## Picking one of the crystals of space group P2/c by its minimum direct gap

The task is to find a crystal with a minimum direct gap of 3.965 eV among 12 crystals of space group P2/c. A result within 0.100 eV counts. We run PBE+D3(BJ) in GPAW 26.7.0, one candidate at a time. We already know the volume per atom of every candidate from earlier calculations. Here they are.

| candidate | volume per atom (Å³) |
|---|---|
| ReCl4 | 23.62 |
| TiCl4 | 24.60 |
| HfF4 | 12.46 |
| SnCl4 | 26.96 |
| ZrBr4 | 32.20 |
| HfI4 | 39.81 |
| MgCdCl4 | 23.43 |
| ZrI4 | 39.80 |
| ZrCl4 | 27.24 |
| SnF4 | 14.69 |
| SnI4 | 39.48 |
| HfCl4 | 27.28 |

For crystals of space group P2/c, past results show a trend. When the volume per atom is larger, the minimum direct gap is mostly smaller. We let this guide the search. The first candidate is SnCl4. Its minimum direct gap comes out at 2.322 eV. With the result below the target, the search moved to MgCdCl4, whose volume per atom is smaller at 23.43 Å³, and obtained 4.012 eV. So this is the crystal that matches the target of 3.965 eV. The search ends.